At what pressure does the density of SrZrAl2O6 (P4/mmm) reach 5.502 g/cm³, to within 0.007 g/cm³? We answer this with r2SCAN calculations in the unnamed code. Since calculations could be done at 0, 2, 4 and 6 GPa only, the question must be answered among these values.

At 0 GPa, the starting point, the result is 5.456 g/cm³. The value so far is too low. Since pressure raises the density, the next setting to try is 2 GPa, which gives 5.506 g/cm³. The result is therefore acceptable and no further runs are needed.